### A search through crystals of space group P6_3/mmc that contain nitrogen for a given density

Which of 9 crystals of space group P6_3/mmc that contain nitrogen has a density of 5.794 g/cm³, within 0.300 g/cm³? We calculate the density for one candidate at a time. Each run uses PBE in VASP 6.6.1.

Each candidate comes with a known mean atomic mass. Here are the values.

| candidate | mean atomic mass (u) |
|---|---|
| TlPdN | 108.27 |
| ZnSn2N | 79.20 |
| RbTl2N | 127.06 |
| CaZrN | 48.44 |
| N | 14.01 |
| Ge2N | 53.09 |
| ZnGe2N2 | 47.73 |
| Os3N | 146.17 |
| Ta2SiN2 | 83.60 |

The choice is guided by earlier results for crystals of space group P6_3/mmc that contain nitrogen. In those, the mean atomic mass and the density mostly increase together. A higher mean atomic mass therefore points to a higher density.

The first calculation is for CaZrN. It gives 3.759 g/cm³.

We are below the target. Next is Ge2N, with a higher mean atomic mass of 53.09 u. Its result is 6.088 g/cm³.

This crystal meets the tolerance. The search ends after two runs.